Which of the films with (10-10) faces has the wanted ionisation energy

The question is which of 9 films with (10-10) faces has an ionisation energy of 5.837 eV, within 0.050 eV. I calculate the ionisation energy with PBE in Quantum ESPRESSO 7.5, one candidate at a time.

Earlier calculations give the band gap for each candidate, listed below.

| candidate | crystal structure | film | band gap (eV) |
|---|---|---|---|
| AlN(10-10) | wurtzite | 10.8 Å | 2.619 |
| ZnS(10-10) | P6_3mc | 16.7 Å | 1.810 |
| Zn4S3O(10-10) | – | 13 Å, O at the surface | 1.610 |
| Pb6SeS5(10-10) | P-3m1 | 11.1 Å | 0.869 |
| NaNbS2(10-10) | P6_3/mmc | 5.9 Å | 0.205 |
| Al3Ga3Sb3As2P(10-10) | P31m | 18.8 Å | 0.499 |
| Zn4TeS3(10-10) | – | 13 Å, Te at the surface | 0.765 |
| GaIn5P6(10-10) | P31m | 12.5 Å | 1.171 |
| ZnSe(10-10) | wurtzite | 10.5 Å | 1.644 |

I let earlier results for films with (10-10) faces guide the choice. In those, the ionisation energy is mostly higher where the band gap is larger.

First comes NaNbS2(10-10). Its ionisation energy is 4.240 eV. Too low, so I move to a larger band gap. ZnS(10-10) has 1.810 eV and comes out at 5.820 eV. This meets the target 5.837 eV within the tolerance, and the search ends with this crystal.